**Finding a crystal with a chosen density among crystals of space group P-1 that contain sulfur**

Among 9 crystals of space group P-1 that contain sulfur, we look for a density of 1.917 g/cm³, within 0.100 g/cm³. The density of each candidate is calculated in turn, with PBE in VASP.

We do know one thing in advance: the mean atomic mass of each candidate, listed below.

<table>
<tr><th>candidate</th><th>mean atomic mass (u)</th></tr>
<tr><td>Mg2CdS3</td><td>42.87</td></tr>
<tr><td>Mg3Cd2S5</td><td>45.80</td></tr>
<tr><td>Si2Te4S</td><td>85.52</td></tr>
<tr><td>WS2</td><td>82.65</td></tr>
<tr><td>ZnS</td><td>48.72</td></tr>
<tr><td>Cd2S</td><td>85.63</td></tr>
<tr><td>MgS</td><td>28.18</td></tr>
<tr><td>In2S</td><td>87.23</td></tr>
<tr><td>HfTi2S4</td><td>57.49</td></tr>
</table>

The search is guided by a trend seen in earlier results for crystals of space group P-1 that contain sulfur, where a higher mean atomic mass mostly goes with a higher density.

The search starts at WS2, and the density we obtain is 6.542 g/cm³.

That is too high, so we turn to a crystal with a lower mean atomic mass: MgS, with 28.18 u. It gives 1.944 g/cm³.

So this crystal fits the target within the tolerance, and we stop here.